The aim is to find the strain along [001] under uniaxial stress at which the density of NaLiSb2Se4 (Pmm2) reaches 4.73 g/cm³, within 0.01 g/cm³. This is determined by calculations with PBE in the unnamed plane-wave code. Calculations are available only at the following settings: -1, 0, +1 and +2 %.

The first run, at 0 %, gives 4.80 g/cm³. It is known that stretching a crystal usually lowers its density. As the value was too high, the search moved to +2 %, and the result was 4.73 g/cm³. The result agrees with the target of 4.73 g/cm³ within the tolerance, so no further runs were made.